For Ir (fcc), we need the isotropic strain at which its pressure comes to −5 GPa within 1 GPa. We find it with r2SCAN runs in the unnamed plane-wave code. The available settings are +0.5, +1, +1.5, +2, +2.5 and +3 %, and runs are limited to these.

At +1 %, the first result is −10 GPa. The value so far is too low. Since compressing the lattice raises the pressure, the next run uses +0.5 %, which gives −5 GPa. The target of −5 GPa is thus met within the tolerance after two runs.